We determine the biaxial strain in the (001) plane at which the lattice thermal conductivity at 300 K of SrO (rock salt) reaches 10.37 W/(m K), within 0.30 W/(m K), using PBEsol calculations in VASP 6.6.1. Calculations are available only at 0, +0.75, +1.5 and +2.25 %.

Starting at 0 %, we obtain 12.27 W/(m K). At the extreme setting the first result was too high, which leaves settings on one side only. The next run, at +0.75 %, gave 10.21 W/(m K). With this, the search for 10.37 W/(m K) is complete after two runs. Exactly 10.37 W/(m K) would follow at about +0.692 %, by interpolation between the runs.